### Search over biaxial strain in the (100) plane for a chosen volume per atom of BaTiO3 (P4mm)

For BaTiO3 (P4mm), the biaxial strain in the (100) plane is sought at which the volume per atom comes to 12.0 Å³ (within 0.1 Å³). Calculations with LDA in SIESTA were used for this. Runs can only be performed at the following settings: -1.5, 0, +1.5 and +3 %.

At 0 %, a value of 12.3 Å³ is obtained.

The value so far is too high. Since stretching a crystal usually gives it more volume, the next run uses -1.5 %, which gives 12.0 Å³.

The result is close enough to the target of 12.0 Å³, and two runs were needed in total.